This section asks which of 13 crystals that contain selenium reaches an elastic constant C11 of 59 GPa, to within 6 GPa. Candidates are calculated one by one with PBE in the unnamed code. The candidates are listed below together with their volume per atom. Each value is taken from earlier calculations.

```
candidate	structure	volume per atom (Å³)
Mg3Cd3Se5S	P3m1	27.689
AlGaSeO6	P-42_1m	9.647
HfSe2	I-42d	35.706
TaWSe8	P422	23.046
ZnBe2Cd3Se5S	P3m1	23.716
AlGaIn2Se6	R3	24.111
Ga2CdSe4	I-4	27.000
La4Se3S	Pm-3m	27.735
AlCuSe2	I-42d	22.233
ZnCd3Te2Se2	P3m1	31.337
GeSe2	I-42d	29.626
CdPb2Te2Se	P-3m1	31.273
ZnAlGaSe4	I-4	24.955
```

Within crystals that contain selenium, earlier results show a trend. Those whose volume per atom is larger mostly have an elastic constant C11 that is lower. This trend guides which candidate is taken next.

The first candidate is AlGaIn2Se6. Its elastic constant C11 comes out as 99 GPa. The result is above the target. The next candidate, La4Se3S, has a larger volume per atom of 27.735 Å³ and gives 178 GPa. The result for La4Se3S runs against the expected trend. Thus the volume per atom is not the only factor. Since the result lies above the target, a crystal with a larger volume per atom is taken next: ZnCd3Te2Se2, at 31.337 Å³, which gives 56 GPa. With this result, the target of 59 GPa is met within the tolerance. The crystal sought has thus been found.